To find the thickness of a film with (010) faces that brings the mean nearest-neighbour distance of SrN6 (Fddd) to 1.3715 Å within 0.0004 Å, a series of HSE06 calculations was run in the unnamed code. Calculations are, however, available only at 5.7, 8.6, 11.5 and 14.4 Å, so the answer must be drawn from these settings alone.

Starting at 5.7 Å, one obtains 1.3676 Å. 11.5 Å is taken next, because the first run, made at the outermost setting, returned a value that was too low and so left only one direction open. The value at 11.5 Å is 1.3742 Å. The results at 5.7 Å and 11.5 Å fall on either side of the target. A run at the intermediate setting 8.6 Å gives 1.3717 Å. As this is within the tolerance of the target, the search is complete, having required three runs in all.